### Searching films that contain germanium for a given ionisation energy

Which of these 13 films that contain germanium has an ionisation energy of 7.5 eV, within 0.1 eV? We find out by calculating one candidate after another with r2SCAN in GPAW. The crystal structures were relaxed beforehand with PBEsol, a different method from the one used here.

For every candidate, the band gap is available from earlier calculations. They are listed below.

| candidate | crystal structure | film | band gap (eV) |
|---|---|---|---|
| GeSn(110) | zinc blende | 4.3 Å, H-capped | 1.82 |
| SiGe2C(11-20) | P3m1 | 7.1 Å | 0.31 |
| SiGe3(11-20) | P3m1 | 11.8 Å, H-capped | 1.17 |
| Si2GeC(11-20) | P3m1 | 6.8 Å | 0.25 |
| Ge5Sn(010) | Imm2 | 18.5 Å, H-capped | 0.39 |
| Si3Ge(010) | Imm2 | 6.4 Å, H-capped | 1.32 |
| SiGe2Sn(11-20) | R3m | 6.2 Å, H-capped | 1.60 |
| Si3GeH(010) | – | 13 Å, H-capped, H at the surface | 0.81 |
| SiGe(11-20) | wurtzite | 3.9 Å, H-capped | 3.29 |
| Si3GeBr(010) | – | 13 Å, H-capped, Br at the surface | 0.68 |
| GeSe2(110) | I-42d | 14.3 Å | 1.64 |
| TiGeO4(100) | Cmmm | 9.6 Å | 1.53 |
| Cu2GeS3(010) | Cc | 11.1 Å | 0.64 |

Earlier results for films that contain germanium show that those with a larger band gap mostly have a higher ionisation energy. That guides the choice here.

The first run, for TiGeO4(100), gives 7.9 eV.

Since that is too high, we pick a crystal with a smaller band gap, namely SiGe3(11-20) at 1.17 eV. It gives 4.6 eV.

Too low, so we go to a larger band gap: Si3Ge(010) (1.32 eV), which gives 4.8 eV.

So this is where the search stops. Going by the results so far and the rule we used to pick candidates, the crystal we want should have a band gap between 1.32 eV and 1.53 eV. None of the untried candidates falls in that range. The closest we got was TiGeO4(100)'s, at 7.9 eV.